For YSc2InN4 (I4/mmm), the strain along [100] under uniaxial stress is varied until the maximum zone-centre phonon frequency without LO shift equals 549.9 cm⁻¹ within 0.6 cm⁻¹. Each run is a PBEsol calculation in VASP. Runs are available only at the following settings: 0, +0.75, +1.5 and +2.25 %.

The search starts at 0 %, which gives 537.8 cm⁻¹. The extreme setting used first gave a value below the target, so the search continues on one side only, with +1.5 %. The result is 546.0 cm⁻¹. By a linear estimate, the target lies at about +2.21 %. Running at the nearest available setting, +2.25 %, gives 549.9 cm⁻¹. The result meets the target of 549.9 cm⁻¹ within tolerance. The search ends after three runs.